This search looks for the biaxial strain in the (100) plane that brings the mean nearest-neighbour distance of Sr3Ni2O5 (Immm) to 2.1760 Å, to within 0.0040 Å, using PET-OMat-S calculations in UPET. Runs are available only at the following settings: -2.4, -1.2, 0, +1.2 and +2.4 %.

The search starts at 0 %, where the result is 2.1444 Å. The result is too low, and because stretching a crystal usually moves its atoms apart, the search moves to +1.2 %. This run gives 2.1690 Å.

The last step went the right way but not far enough. The next run goes further, to +2.4 %, and gives 2.1873 Å. Between +1.2 % and +2.4 % the result passes the target of 2.1760 Å, but both values stay outside the tolerance and no further setting is available. The best result is 2.1690 Å, at +1.2 %. A straight line through the two results reaches the target at about +1.7 %.